Which of 8 crystals of four elements has a median optical transition energy of 8.06 eV, within 0.10 eV? The median optical transition energy is calculated for one candidate at a time, with mBJ in VASP 6.6.1. Structure relaxation was done earlier, with r2SCAN.

The table lists the candidates with their minimum direct gap. The values come from earlier calculations.

```
candidate,minimum direct gap (eV)
ZrTiPb2O6 (P4/mmm),2.41
LuScC3N6 (Cm),3.24
Y2TaNbO8 (P2),4.53
AlGa4In3P8 (Pm),1.78
Mg4ZnHgO6 (P-3m1),2.00
YScC3N6 (Cm),3.20
Mg4ZnCdO6 (P-3m1),3.70
TaNbIn2O8 (P2),4.59
```

Earlier results for crystals of four elements suggest a rule. A larger minimum direct gap mostly comes with a higher median optical transition energy. Candidates were chosen with this in mind. The search starts with ZrTiPb2O6. The result is 6.50 eV. This falls short of the target. YScC3N6 is chosen next, since its minimum direct gap of 3.20 eV is larger. The result is 7.27 eV. A straight line through the two latest results points to a minimum direct gap near 4.01 eV. Mg4ZnCdO6 has a minimum direct gap of 3.70 eV, the closest among those left. The result is 12.50 eV. A straight line through the last two results puts the target at a minimum direct gap of about 3.28 eV. Of the remaining candidates, LuScC3N6 comes nearest, with 3.24 eV. It gives 7.67 eV. Of the values computed in four runs, the one for LuScC3N6 (7.67 eV) came closest. By those results and the search rule, the wanted crystal should have a minimum direct gap between 3.24 eV and 3.70 eV. No untried candidate falls there, so the search ends without a result.